## A search among crystals of space group Cm for a given maximum zone-centre phonon frequency without LO shift

Among 11 crystals of space group Cm, a crystal is sought whose maximum zone-centre phonon frequency without LO shift lies within 20.0 cm⁻¹ of 1010.8 cm⁻¹. The maximum zone-centre phonon frequency without LO shift is obtained candidate by candidate from PET-OMAD-S calculations in UPET 0.3.1.

Each candidate's mean atomic mass, known beforehand, is given in the following table.

| candidate | mean atomic mass (u) |
|---|---|
| Al3Ga3InAs7 | 66.38 |
| Nb2MoSi4Ge2 | 59.93 |
| TaW3CN3 | 98.31 |
| Na2HgSnSe3S | 79.28 |
| Ti3Mo3Ge5 | 72.24 |
| Al6AsP5 | 32.64 |
| Al2B3AsN4 | 21.73 |
| Hg6TeSe2S3 | 132.11 |
| Zn2Cd2TeSe3 | 90.01 |
| GeSn3Pb3 | 150.05 |
| Sc3Al2InN6 | 32.31 |

For crystals of space group Cm, a higher mean atomic mass has mostly been accompanied by a lower maximum zone-centre phonon frequency without LO shift in earlier results. This relation is used to direct the search.

The search started from TaW3CN3, for which the calculated maximum zone-centre phonon frequency without LO shift is 741.1 cm⁻¹.

The last result is too low, so a crystal with a lower mean atomic mass was taken next: Nb2MoSi4Ge2, with a mean atomic mass of 59.93 u. It gave 346.5 cm⁻¹.

The result for Nb2MoSi4Ge2 did not follow the rule of thumb and moved away from the target. The mean atomic mass is therefore not the sole determinant, and the search continues. Since the value falls short of the target, the next candidate was chosen with a lower mean atomic mass. This is Al2B3AsN4, at 21.73 u, and the result was 1004.5 cm⁻¹.

As this agrees with the target of 1010.8 cm⁻¹, the crystal in question is the one sought, found after three runs.